The question addressed is which share of Zn replaced by Cd gives ZnTe (wurtzite) a lattice parameter c of 7.032 Å to within 0.030 Å. The answer comes from a series of bond-order calculations in LAMMPS 22 Jul 2025. The available settings are 0, 16.7, 66.7, 83.3 and 100 %, and runs at any other setting are not possible.

The search begins at 66.7 %, where the calculation gives 7.331 Å. Because the result is too high and one run cannot tell which way to go, 83.3 % is tried as a second setting, giving 7.398 Å. Since the last change moved the value away from the target, the setting is taken to the other side, to 0 %. The result there is 6.970 Å. Drawing a straight line through the two most recent results puts the target near 12 %, so the next run uses the closest available setting, 16.7 %, and obtains 7.051 Å. Since the result falls inside the tolerance, the search is complete after four runs.

The following table gathers the runs from the preceding steps, kept in the order in which they were made.

```
share replaced (%),c (Å)
66.7,7.331
83.3,7.398
0,6.970
16.7,7.051
```